We seek the biaxial strain in the (001) plane at which the mean nearest-neighbour distance of Zn3CdTe4 (Cm) reaches 2.6509 Å within 0.0009 Å, using calculations with WC in SIESTA 5.4.2. Runs exist for -2.25, -1.5, -0.75 and 0 % and for no other setting.

The calculation at −1.5 % comes first and gives 2.6561 Å. The current value is too high, and stretching a crystal usually moves its atoms apart. Accordingly, −2.25 % is tried next and yields 2.6503 Å. This meets the target within tolerance, which ends the search. An interpolation between the runs puts exactly 2.6509 Å at about −2.172 %.